### Which of the crystals of two elements comes closest to the wanted minimum direct gap

The question here is which of 9 crystals of two elements has a minimum direct gap of 2.42 eV, within 0.20 eV, where the minimum direct gap is calculated with r2SCAN in VASP one candidate at a time. Structure relaxation was done separately with PBEsol before the calculations shown here. The mean atomic mass is already known for every candidate and is listed below.

```
candidate        mean atomic mass (u)
TiO2 (Pbcn)                      26.6
MgF2 (P6_3/mmc)                  20.8
WSn2 (P6_222)                   140.4
SiO2 (P4_12_12)                  20.0
FeAs2 (Pnnm)                     68.6
MgS2 (R-3m)                      29.5
MgO (R-3m)                       20.2
SiSe2 (C2)                       62.0
AlF3 (R-3c)                      21.0
```

Earlier results for crystals of two elements show that those with a higher mean atomic mass mostly have a smaller minimum direct gap, and this guides which candidate to try next.

The search begins with FeAs2, at 0.70 eV. Below target. A candidate with a lower mean atomic mass is taken: MgS2, mean atomic mass = 29.5 u, giving 1.49 eV. Because the result is too low, we choose MgO next, whose mean atomic mass of 20.2 u is lower. Its value is 4.90 eV. A straight line through the last two results puts the target at a mean atomic mass of about 27.0 u. Of the remaining candidates, TiO2 comes nearest with 26.6 u, and it gives 3.06 eV. The search is closed without a match. In the course of four runs, the computed results and the search rule together indicated that the crystal we want should have a mean atomic mass between 26.6 u and 29.5 u, yet none of the candidates still left to try has a mean atomic mass in that span. The closest we came was with TiO2, at 3.06 eV.